The pressure at which the mean nearest-neighbour distance of ZrHfPb2O6 (P4/mmm) reaches 2.1906 Å, within 0.0030 Å, is sought here by calculations with PBE in VASP. The settings considered here are restricted to 0, 4, 8 and 16 GPa.

The first run, at 4 GPa, yields 2.2347 Å. It is known that pressure usually brings the atoms closer together. With the current value too high, the calculation was therefore repeated at 8 GPa, which yielded 2.2192 Å. A straight line through the last two runs reaches the target at about 15.4 GPa. The nearest available setting, 16 GPa, gives 2.1919 Å. The target is thus reached within the tolerance, and the search was completed after three runs.